# Search among crystals that contain chlorine for a given elastic constant C11

Which of 11 crystals that contain chlorine has an elastic constant C11 of 72 GPa, within 2 GPa? We calculate the elastic constant C11 for one candidate at a time with PET-OMAD-S in UPET. For each candidate, the mean nearest-neighbour distance is known from earlier calculations. The table shows these values.

| candidate | mean nearest-neighbour distance (Å) |
|---|---|
| Y3Si2Cl (P-3m1) | 2.823 |
| SrCl2 (fluorite) | 2.991 |
| Cs2AgSbCl6 (Fm-3m) | 2.861 |
| Sr2BN2Cl (R-3m) | 2.022 |
| MgTlCl3 (P6_3/mmc) | 2.667 |
| Sn2NCl (R-3m) | 2.614 |
| Cd4CCl4 (I4/mmm) | 2.547 |
| Ni2NCl (P-4m2) | 1.957 |
| Li4AgCl5 (R-3m) | 2.559 |
| Sc3Ge2Cl (P-3m1) | 2.678 |
| K2HCl (R-3m) | 2.943 |

In earlier results for crystals that contain chlorine, the mean nearest-neighbour distance and the elastic constant C11 mostly move in opposite directions. A larger mean nearest-neighbour distance points to a lower elastic constant C11. This guides the search. We start with Sc3Ge2Cl. It gives 81 GPa. The result is above the target. Next is Y3Si2Cl, whose mean nearest-neighbour distance is larger, at 2.823 Å. It gives 96 GPa. The result for Y3Si2Cl does not follow the rule of thumb. So mean nearest-neighbour distance does not explain everything. The search continues. Since the value lies above the target, the search moves to a larger mean nearest-neighbour distance and takes SrCl2 (2.991 Å), which yields 71 GPa. This is the one that was looked for. The search stops after three runs.